Question: at which biaxial strain in the (100) plane does the density of As2Te2S (C2/m) reach 5.66 g/cm³, within 0.01 g/cm³? Calculations with PBE+D3(BJ) in VASP 6.6.1 are used to answer it. Only the following settings can be checked: -1.2, 0, +1.2 and +2.4 %.

Run 1 was made at +1.2 % and gave 5.75 g/cm³. At this stage the value is too high. Given that stretching a crystal usually lowers its density, +2.4 % is the setting to try. It returns 5.66 g/cm³. The result meets the target (5.66 g/cm³) within tolerance. Search complete.